### Screening of sheets that contain zirconium for a chosen ionisation energy

One at a time, 11 sheets that contain zirconium are calculated with HSE06@PBE in GPAW until one gives an ionisation energy of 6.91 eV within 0.05 eV. Crystal structures were relaxed beforehand with PBE+D3(BJ).

Earlier calculations give the band gap of each candidate, as listed below.

```
candidate           form  band gap (eV)
ZrHfO4          2 layers          6.304
ZrHf3Se4S4  single layer          1.539
ZrS2            4 layers          1.868
ZrHf2Se6        3 layers          1.091
ZrHf2S6         2 layers          2.006
ZrHf2Se4S2      2 layers          1.322
ZrHf2Se3S3      2 layers          1.421
ZrHf3Se7S   single layer          1.312
ZrSn2S6         2 layers          1.813
ZrSnSe3S    single layer          1.596
Zr2HfS6         2 layers          1.984
```

Within sheets that contain zirconium, previous results link a larger band gap mostly to a higher ionisation energy. The next candidate is chosen with this in mind.

The first candidate, ZrS2, gives an ionisation energy of 6.83 eV.

Since the value is too low, ZrHf2S6 is tried next, having a larger band gap of 2.006 eV. It yields 6.88 eV.

The result matches the target of 6.91 eV, so this crystal is the one sought.